# A target minimum direct gap for La2Te2S (R-3m) and the biaxial strain in the (0001) plane that yields it

This search concerns La2Te2S (R-3m). We want its minimum direct gap to come to 1.895 eV, within 0.020 eV, by choosing the biaxial strain in the (0001) plane. Each setting is calculated with HSE06+D3 in VASP. Settings in between cannot be run. The allowed settings are -3, -1.5, 0, +1.5 and +3 %.

At +1.5 %, the first run gives 1.989 eV. Too high so far. A single run cannot show the direction. We therefore try −1.5 %, which gives 1.778 eV. Draw a straight line through the last two results. It meets the target near +0.2 %. The closest setting we can use is 0 %, which gives 1.907 eV. The value lies within the tolerance. We stop after three runs.